To find the pressure for which the band gap of SiC (wurtzite) equals 2.395 eV within 0.006 eV, we run a series of optB88-vdW calculations in SIESTA. The calculations are limited to a fixed set of settings, namely 0, 5, 10 and 15 GPa.

We start at 0 GPa, which gives 2.477 eV. Next came 10 GPa, which gave 2.410 eV. It was chosen because the first run, made at the outermost setting, had produced a value that was too high, leaving only the settings on one side. Going the right way, but not yet far enough, we take the next run at 15 GPa and obtain 2.382 eV. This search finds no suitable setting. The closest result is 2.382 eV, from 15 GPa, and it belongs to the neighbouring pair 10 GPa and 15 GPa, whose results lie on either side of the target of 2.395 eV without either being within the tolerance. A straight line between them reaches the target at roughly 12.7 GPa.